# Searching crystals that contain aluminium for a given Debye temperature

Out of 13 crystals that contain aluminium, we want the one with a Debye temperature of 215.0 K, give or take 10.0 K. Each candidate gets its own MACE-MPA-0 run in MACE 0.3.16. First, the mean nearest-neighbour distance of each candidate. These come from earlier calculations.

| candidate | structure | mean nearest-neighbour distance (Å) |
|---|---|---|
| Al5AsP3N | R3m | 2.244 |
| Zr2AlBiTe2 | P-4m2 | 2.956 |
| Al3SbAsP | Pmm2 | 2.443 |
| AlGaIn2Sb4 | Amm2 | 2.737 |
| Al5GaP3N3 | P3m1 | 2.046 |
| AlGa4In3O12 | P-3m1 | 1.998 |
| MnAl5Co2Ni2 | P4/mmm | 2.486 |
| Al3Fe4 | I4/mmm | 2.501 |
| LuAlGa2O6 | R3 | 1.951 |
| Hf2Ti2AlN5 | Imm2 | 2.131 |
| Al2InAs3 | P3m1 | 2.498 |
| YSc2AlO6 | P-6m2 | 2.034 |
| ScAlIn2N4 | P2/m | 2.205 |

In crystals that contain aluminium, earlier results link the two the other way round. A larger mean nearest-neighbour distance mostly means a lower Debye temperature. We let that steer the choice. First candidate: Al3SbAsP. Result: 358.8 K. The value is too high, so we move to a larger mean nearest-neighbour distance. We take AlGaIn2Sb4 (2.737 Å) and get 208.5 K. This crystal fits. The search ends here.